Screening crystals that contain tantalum for a target value of the elastic constant C33

Among 13 crystals that contain tantalum, one is sought whose elastic constant C33 equals 465.6 GPa within 10.0 GPa. The candidates are calculated one after the other with PET-OMAD-S in UPET 0.3.1.

The table below lists the formation energy of each candidate, as obtained in earlier calculations.

```
candidate          formation energy (eV/atom)
Ta2W3C2N3 (P3m1)                       −0.687
TaV5CN5 (P3m1)                         −1.082
Ta3WSi4C8 (I-4m2)                       0.210
TaVN (P4/nmm)                          −1.017
Ta3Al2W3 (R32)                         −0.098
ZrTaC2 (P4/mmm)                        −0.851
Ta2VC3 (P-3m1)                         −0.614
TaNbP2 (P-6)                           −0.434
TaSi7C8 (P3m1)                         −0.171
TaNb4P5 (P-6m2)                        −1.079
Ti3Ta2 (P3m1)                           0.097
TaVMoP3 (P-6)                          −0.913
Ta2NbN3 (P-6)                          −1.312
```

Among crystals that contain tantalum, the elastic constant C33 has in earlier results mostly fallen as the formation energy rises, and the search is guided accordingly.

The first candidate is TaVMoP3, whose elastic constant C33 comes out as 417.7 GPa. As the value falls short of the target, the next candidate should have a lower formation energy. This is TaNb4P5, at −1.079 eV/atom, which gives 362.7 GPa. Against the rule of thumb, the result for TaNb4P5 lies further from the target. Evidently the formation energy does not account for everything, and the search goes on. As the value falls short of the target, the next candidate should have a lower formation energy. This is Ta2NbN3, at −1.312 eV/atom, which gives 602.7 GPa. The last two results suggest, by a linear estimate, a formation energy of about −1.179 eV/atom. TaV5CN5 is closest among those left, at −1.082 eV/atom. It yields 459.6 GPa. This crystal is therefore the one sought, and the search ends.